Finding a target c-axis lattice thermal conductivity at 300 K among crystals that contain silicon

I want to find which of 11 crystals that contain silicon has a c-axis lattice thermal conductivity at 300 K of 19.8 W/(m K), within 2.0 W/(m K). I calculate the c-axis lattice thermal conductivity at 300 K for one candidate at a time with PBEsol in the unnamed code. Earlier calculations give the following Debye temperatures for the candidates:

\begin{tabular}{lrr}
\hline
candidate & structure & elastic Debye temperature (K) \\
\hline
Si3Ge11 & R3m & 390.63 \\
Zn2SiGeSb4 & I-4 & 260.29 \\
CdAg2SiTe4 & I-42m & 171.36 \\
Mg3ZnSi2O8 & R-3m & 807.30 \\
Si5Sn & P3m1 & 443.74 \\
SiO2 & rutile & 1163.81 \\
SiO2 & P3\_221 & 539.66 \\
CdSiAs2 & I-42d & 292.03 \\
MgSiO3 & R3c & 990.87 \\
Si3Ge3N8 & R-3m & 979.64 \\
SiGe & R-3m & 448.95 \\
\hline
\end{tabular}

From what I have seen before for crystals that contain silicon, the Debye temperature and the c-axis lattice thermal conductivity at 300 K tend to rise together. I pick candidates on that basis.

First run: SiO2 (rutile), with a c-axis lattice thermal conductivity at 300 K of 113.9 W/(m K). Too high. I moved to Zn2SiGeSb4, whose Debye temperature is lower (260.29 K), and got 14.1 W/(m K). A straight line through the last two results puts the target at a Debye temperature of about 311.89 K. Among those left, CdSiAs2 comes nearest (292.03 K), and it gives 6.3 W/(m K). Against the rule of thumb, CdSiAs2 took the result further from the target, which shows the Debye temperature is not all that matters. To bring the value up I chose Si5Sn, whose Debye temperature of 443.74 K is higher. Its result is 21.2 W/(m K). Close enough to 19.8 W/(m K). This is the one.